Among 9 crystals that contain indium, we look for a longitudinal speed of sound of 6.38 km/s, with a tolerance of 0.10 km/s. The longitudinal speed of sound is calculated with PET-MAD-S 1.6+D3(BJ) in UPET, one crystal after another. Here are the volumes per atom of the candidates, from calculations done before.

| candidate | volume per atom (Å³) |
|---|---|
| YInN2 (R3m) | 16.86 |
| YIn2N3 (P-3m1) | 13.03 |
| Ga3In2P5 (C2) | 21.94 |
| InBPN (P3m1) | 13.70 |
| Sc3Al4InN8 (R-3m) | 9.77 |
| In2SeS (Pmn2_1) | 25.24 |
| GaIn4N5 (R3m) | 14.61 |
| In4SeS3 (Pm) | 24.54 |
| InSb (wurtzite) | 34.39 |

In earlier results for crystals that contain indium, a larger volume per atom usually came with a lower longitudinal speed of sound. The search makes use of this. First we calculate Sc3Al4InN8 and obtain 9.59 km/s. Too high, so we pick a larger volume per atom. For In4SeS3, with 24.54 Å³, we get 3.40 km/s. A linear estimate from the last two results places the target near a volume per atom of 17.43 Å³. The closest remaining candidate is YInN2, with 16.86 Å³. It gives 5.45 km/s. A straight line through the last two points reaches the target at a volume per atom near 13.38 Å³. The best match left is InBPN, with a volume per atom of 13.70 Å³, which gives 6.43 km/s. This is the crystal we were after, which ends the search after four runs.